### The formation energy of crystals that contain germanium: a targeted search

Which of 12 crystals that contain germanium has a formation energy of -3.1624 eV/atom, within 0.1000 eV/atom? The formation energy was calculated for one candidate at a time with r2SCAN+D3(BJ) in the unnamed plane-wave code.

Values of the mean nearest-neighbour distance from earlier calculations are available for all candidates and are shown in the table.

<table>
<tr><th>candidate</th><th>structure</th><th>mean nearest-neighbour distance (Å)</th></tr>
<tr><td>ZrTiGe2O8</td><td>C222</td><td>1.906</td></tr>
<tr><td>Zn2SiGeAs4</td><td>I-4</td><td>2.386</td></tr>
<tr><td>SiGeO4</td><td>I4_1/a</td><td>1.661</td></tr>
<tr><td>Zn2SiGeSb4</td><td>I-4</td><td>2.600</td></tr>
<tr><td>ZnGeSe3</td><td>R-3</td><td>2.407</td></tr>
<tr><td>Mg2GeSnO6</td><td>C2/m</td><td>1.973</td></tr>
<tr><td>BeCu2GeTe4</td><td>I-4</td><td>2.488</td></tr>
<tr><td>Zn2SiGeP4</td><td>I-4</td><td>2.283</td></tr>
<tr><td>GeSeS</td><td>P3m1</td><td>2.467</td></tr>
<tr><td>Hf2SiGeO8</td><td>I-4m2</td><td>1.751</td></tr>
<tr><td>MgGeN2</td><td>P3m1</td><td>1.866</td></tr>
<tr><td>Zr2SiGeO8</td><td>I-4</td><td>1.780</td></tr>
</table>

Earlier results for crystals that contain germanium show that those with a larger mean nearest-neighbour distance mostly have a higher formation energy. This tendency guides the choice of the next candidate.

1. The search begins with Zn2SiGeP4, which gives -0.3409 eV/atom.
2. As the result exceeds the target, the search moves to a smaller mean nearest-neighbour distance. The next candidate, Hf2SiGeO8 (1.751 Å), yields -3.1582 eV/atom.

Since the value is within the tolerance, this crystal is identified as the one sought, and no further candidates need to be examined.